Among 13 crystals that contain aluminium, we search for an effective electron mass of 2.48 mₑ, with a tolerance of 0.03 mₑ. The effective electron mass is calculated for one candidate after another, with WC in FLEUR. The structures used here come from an earlier relaxation with PBEsol. The table below lists the minimum direct gap of each candidate. These values come from earlier calculations.

| candidate | structure | minimum direct gap (eV) |
|---|---|---|
| ScAl3O6 | R3 | 5.23 |
| Al3InAs2P2 | Pmm2 | 1.26 |
| Al2InP3 | P3m1 | 1.82 |
| YAl2InN4 | C2/m | 2.00 |
| AlBP2 | P3m1 | 1.22 |
| ZrZnAl2N4 | Pm | 2.47 |
| InAlN2 | R3m | 0.82 |
| Sc2AlInN4 | R-3m | 2.05 |
| Al5As3P2 | R3m | 2.04 |
| AlGa4As5 | I-4 | 0.59 |
| AlAuO3 | C2/c | 1.69 |
| AlB2PN2 | I-4m2 | 1.13 |
| Sc3Al2N5 | R-3m | 1.46 |

I used a trend from earlier results for crystals that contain aluminium. In these, a larger minimum direct gap mostly comes with a larger effective electron mass.

The first candidate is Al3InAs2P2. Its effective electron mass comes out as 0.29 mₑ. This is too low. So we pick a crystal with a larger minimum direct gap: ScAl3O6, with 5.23 eV. It gives 2.46 mₑ. It meets the target within the tolerance. The search needed two runs to find this crystal.